Among 10 crystals of four elements, which one has an elastic constant C44 of 21 GPa? The tolerance is 3 GPa. Candidates are calculated one after another with PBE in GPAW.

For each candidate, the volume per atom is already available from earlier calculations. These values are collected in the following table.

| candidate | volume per atom (Å³) |
|---|---|
| Cd2HgTe2S (P3m1) | 32.7 |
| Cs2CaZnBr6 (Fm-3m) | 34.4 |
| GaInSbAs (P3m1) | 29.7 |
| Na2Li2TeSe (R3m) | 25.5 |
| LiScCoH5 (P4/nmm) | 8.4 |
| BaCuRuAs2 (I-4m2) | 21.7 |
| Hf2TaNbC4 (P4/mmm) | 11.9 |
| LiZnFe2As2 (P4mm) | 14.5 |
| Sr2HfPbO6 (Fm-3m) | 14.9 |
| SrSn2PbO6 (Fm-3m) | 13.9 |

Earlier results for crystals of four elements show that those with a larger volume per atom mostly have a lower elastic constant C44. This trend guides the choice of candidates.

The search begins with Cs2CaZnBr6, which gives an elastic constant C44 of 12 GPa. This is too low. A crystal with a smaller volume per atom is next: Cd2HgTe2S, with 32.7 Å³. It gives 12 GPa. The result falls short of the target. So we choose GaInSbAs, whose volume per atom is smaller at 29.7 Å³. Its result is 21 GPa. This is the crystal that was looked for. No further candidates need to be checked.